## Locating the biaxial strain in the (0001) plane at which Al2GaInO6 (R3) reaches the wanted minimum direct gap

We look for the biaxial strain in the (0001) plane that gives Al2GaInO6 (R3) a minimum direct gap of 5.32 eV, to within 0.02 eV, using G0W0@PBE in VASP 6.6.1. The structures come from an earlier relaxation with PBEsol, a different method from the one used here. We can run the calculations only at -3.6, -2.4, -1.2 and 0 %.

The run at −1.2 % gives 5.19 eV. Below target, direction unknown. Second run at 0 %: 5.03 eV. We fit a straight line to the last two runs, which hits the target near −2.2 %. The run at −2.4 %, closest to that, gives 5.32 eV. The value is close enough to 5.32 eV, so the search closes after three runs.